Share of Ge replaced by C and the volume per atom of Si3Ge (P-4m2)

Calculations with PBEsol in GPAW 26.7.0 were used to find at which share of Ge replaced by C the volume per atom of Si3Ge (P-4m2) came to 19.1 Å³, within 0.3 Å³. The calculations could be set up only at the following settings: 0, 25, 50, 75 and 100 %.

The first run, at 0 %, gave 20.8 Å³. Starting from an extreme setting gave a value that was too high. With every remaining setting on one side, 25 % was tried next, and the result was 19.1 Å³. The target of 19.1 Å³ was reached at 25 %, with 19.1 Å³, after two runs.